This search varies the biaxial strain in the (001) plane for TiTa2NbC4 (Cmmm). The target is a volume per atom of 10.752 Å³, give or take 0.020 Å³. The calculations use LDA in GPAW 26.7.0. The runs are limited to -1.6, -0.8, 0, +0.8 and +1.6 %.

The search begins with a run at 0 %, which gives 10.496 Å³.

So far the result is too low. Since stretching a crystal usually gives it more volume, the next run uses +1.6 %. The result is 10.739 Å³. This result meets the target. The search stops after two runs.